At which pressure does the volume per atom of HfWO5 (I4mm) come to 18.5 Å³, within 0.2 Å³? This is answered with calculations in VASP 6.6.1, using PBE. The only settings that can be computed are 0, 2.5, 5 and 10 GPa.

At 0 GPa, the first run gives 19.6 Å³. The current value is too high. From physics, pressure lowers the volume per atom. The search therefore moves to 5 GPa. This run gives 18.8 Å³. The last step moved toward the target but fell short. So the next setting is 10 GPa, further along. The result is 18.0 Å³. Between 5 GPa and 10 GPa the result passes the target of 18.5 Å³. Neither of these neighbouring settings lands within the tolerance. There is no further setting between them. The closest is 5 GPa, giving 18.8 Å³. Linear interpolation places the target at about 6.9 GPa.

The table below lists all runs described above, in the order in which they were made.

```
pressure (GPa),volume per atom (Å³)
0,19.6
5,18.8
10,18.0
```